This search looks for a crystal with a volume per atom of 16.189 Å³, within 0.500 Å³, among 12 crystals of space group P3m1 that contain phosphorus. The volume per atom is calculated with r2SCAN in VASP 6.6.1, one candidate at a time.

The table below gives the known mean atomic mass of each candidate.

\begin{tabular}{lr}
\hline
candidate & mean atomic mass (u) \\
\hline
Al8P3N5 & 23.68 \\
Ga4As3P & 66.83 \\
Al3Ga3PN5 & 32.59 \\
Al2GaP2N & 33.27 \\
In2BAsP2 & 62.89 \\
In8P3N5 & 67.59 \\
Ga3SbP2 & 65.48 \\
Ga4SbAs2P & 72.68 \\
AlB2As2P & 38.24 \\
Ba3AsPS8 & 59.57 \\
In6As5P & 91.21 \\
Al4Tl4Sb3AsP4 & 93.10 \\
\hline
\end{tabular}

Earlier results cover crystals of space group P3m1 that contain phosphorus. They show that a higher mean atomic mass mostly comes with a larger volume per atom. The workflow uses this to pick candidates.

1. The first calculation is for Ga4As3P. The volume per atom is 22.127 Å³.
2. The target is lower than this result. The next choice is AlB2As2P, whose mean atomic mass is lower, at 38.24 u. It gives 15.925 Å³.

The target of 16.189 Å³ is met by this crystal. The search stops after two runs.